Calculations with PBE in CP2K were used to find the strain along [100] under uniaxial stress at which Y2GaSn2As (Amm2) attains a mean nearest-neighbour distance of 2.9694 Å, within 0.0009 Å. Results can be obtained at -2.4, -1.6, -0.8 and 0 %, and at no other settings.

A first run was made at −1.6 % and gave 2.9716 Å.

The result up to this point was too high. This, together with the fact that stretching a crystal usually moves its atoms apart, led to −2.4 % being calculated next, and 2.9669 Å was obtained. The search ended without a suitable setting. The target of 2.9694 Å lies between the results for the neighbouring settings −2.4 % and −1.6 %, but neither is within the tolerance. The closer of the two is −1.6 %, with 2.9716 Å, and a straight line between the two results reaches the target at about −1.97 %.